Which biaxial strain in the (0001) plane gives MgTiNi2Bi2 (R3m) a mean nearest-neighbour distance of 2.576 Å, within 0.001 Å? Each run is a PBEsol calculation in VASP. Only the settings -2, -1, 0, +1 and +2 % are open for runs.

Initial setting 0 % gives 2.572 Å. Below target. To find the direction, a second run at +1 %: 2.569 Å. Drawing a straight line through the last two results gives about -1.3 %. -1 % is the nearest setting and yields 2.576 Å. This is within the tolerance, so the search ends.